# Tuning the electronic permittivity of SiC (P6_3mc) by biaxial strain in the (0001) plane

This section describes a search for the biaxial strain in the (0001) plane that brings the electronic permittivity of SiC (P6_3mc) to 7.129, with a tolerance of 0.004. All runs use PBEsol in VASP. Runs are restricted to the settings -3.6, -2.4, -1.2 and 0 %.

The initial setting is 0 %, for which the calculation gives 7.209. Because the first run was placed at the end of the available range and its value was too high, the search is restricted to the settings on one side. The next run uses -2.4 %, and 7.140 is obtained. Moving on in the same direction, a run at -3.6 % is made, giving 7.126. With this result inside the tolerance, the search is complete after three runs.